## Determination of the biaxial strain in the (0001) plane at which Y2ScInN4 (R3m) attains a prescribed mean nearest-neighbour distance

It is asked at which biaxial strain in the (0001) plane the mean nearest-neighbour distance of Y2ScInN4 (R3m) reaches 2.3583 Å, within 0.0020 Å. The question is answered by calculations with SevenNet-l3i5 in SevenNet. The settings open to calculation are restricted to -3.6, -2.4, -1.2 and 0 %.

A first calculation is made at 0 %, giving 2.3726 Å. The value obtained so far is too high. Since stretching a crystal usually moves its atoms apart, the next run is made at −1.2 %, which gives 2.3594 Å. This is within the tolerance, and the search ends.